The task was to set the strain along [001] under uniaxial stress so that TaVO4 (Cmmm) had a volume per atom of 11.51 Å³, within 0.01 Å³. Calculations with PET-OMat-S in UPET answered it. The available settings were -1.2, 0, +1.2 and +2.4 %. No others could be used.

The first run was at 0 %. It gave 11.54 Å³.

The current value was too high. The next step followed from the fact that stretching a crystal usually gives it more volume. We chose -1.2 %. It gave 11.51 Å³.

This lay within the tolerance of the target, so we stopped.